This section searches 11 crystals of space group Fdd2 for a band gap of 1.0 eV, within 0.1 eV. Each candidate is calculated in turn with PBEsol in GPAW. The following table gives the volume per atom of each candidate. The values come from earlier calculations.

```json
[
  {"candidate": "HfP2S6", "volume per atom (Å³)": 27.2},
  {"candidate": "VGeSn", "volume per atom (Å³)": 16.8},
  {"candidate": "TiGaSb", "volume per atom (Å³)": 17.9},
  {"candidate": "Sb2Se5", "volume per atom (Å³)": 29.8},
  {"candidate": "LiPb", "volume per atom (Å³)": 23.0},
  {"candidate": "PtF4", "volume per atom (Å³)": 12.8},
  {"candidate": "Cs2Te", "volume per atom (Å³)": 53.3},
  {"candidate": "HfSiGe", "volume per atom (Å³)": 16.6},
  {"candidate": "TiP2S6", "volume per atom (Å³)": 25.7},
  {"candidate": "Sr2AlPd2", "volume per atom (Å³)": 24.0},
  {"candidate": "ZrP2S6", "volume per atom (Å³)": 27.4}
]
```

Among crystals of space group Fdd2, a larger volume per atom mostly goes with a larger band gap. The search uses this to pick candidates. A first calculation for Sr2AlPd2 yields a band gap of 0.0 eV. The target is higher than this. A larger volume per atom is needed. Sb2Se5, with 29.8 Å³, yields 1.0 eV. The tolerance is met. The search ends after two runs.